To find which of 10 point defects in crystals that contain silicon had a substitution energy of 2.90 eV (tolerance 0.10 eV), I calculated the substitution energy candidate by candidate using VASP with LDA.

The table below lists the change in volume per atom of each candidate, taken from earlier calculations.

| candidate | crystal structure | defect | change in volume (%) |
|---|---|---|---|
| Si9Ge | R3m | As-doped, cell of 40 atoms | 0.030 |
| SiGe4Sn3 | P-43m | Al-doped, cell of 32 atoms | -1.240 |
| MgSiO3 | C2/m | F-doped, cell of 30 atoms | 1.798 |
| Si5GeN8 | Pm | C-doped, cell of 42 atoms | 0.965 |
| TiSi2 | Cmcm | W-doped, cell of 30 atoms | -0.213 |
| SiGe | P3m1 | Sb-doped, cell of 24 atoms | 2.014 |
| ZrHf2TiSi8 | Pm | As-doped, cell of 24 atoms | 0.600 |
| Si3N4 | P31c | Ga-doped, cell of 28 atoms | 2.182 |
| Ta2Si | I4/mcm | Ni-doped, cell of 24 atoms | -0.516 |
| Si5SnC6 | P3m1 | N-doped, cell of 48 atoms | -0.339 |

Among point defects in crystals that contain silicon, earlier results showed change in volume per atom and substitution energy mostly rising together: a larger change in volume per atom usually meant a higher substitution energy. This guided the choice. The first candidate was As-doped Si9Ge, and its substitution energy came out as 0.32 eV. That was too low, so I took a crystal with a larger change in volume per atom next: F-doped MgSiO3, with a change in volume per atom of 1.798 %. It gave 2.91 eV. That matched the target of 2.90 eV within the tolerance, which made this crystal the answer.